This search looks for a maximum atomic spin moment of 2.50 μB, within 0.02 μB, among 10 crystals that contain chromium, calculating one candidate at a time with r2SCAN in the unnamed plane-wave code.

Earlier calculations give the mean nearest-neighbour distance of each candidate:

\begin{tabular}{lrr}
\hline
candidate & structure & mean nearest-neighbour distance (Å) \\
\hline
KCrS2 & R-3m & 2.6177 \\
SrCrO3 & cubic perovskite & 2.0638 \\
NaCrS2 & R-3m & 2.5346 \\
Cr2GeO4F2 & Pnma & 1.8311 \\
CrPd4 & I4/m & 2.7409 \\
CrCuS2 & P-3m1 & 2.4529 \\
TiCrMo2N4 & P2/m & 2.0920 \\
CsCrS2 & R-3m & 2.7058 \\
Nb4CrN5 & I4/mmm & 2.1374 \\
CrBiO3 & R3c & 2.0484 \\
\hline
\end{tabular}

Earlier results for crystals that contain chromium show that a larger mean nearest-neighbour distance mostly goes with a larger maximum atomic spin moment. This guides the choice.

For CsCrS2, the first candidate, the maximum atomic spin moment comes out as 2.88 μB. Too high, so the search moves to a smaller mean nearest-neighbour distance and takes CrCuS2 (2.4529 Å), which yields 2.80 μB. Above the target. Next is Nb4CrN5, whose mean nearest-neighbour distance is smaller at 2.1374 Å, giving 2.49 μB. That matches the target of 2.50 μB, so this is the crystal sought. The search ends after three runs.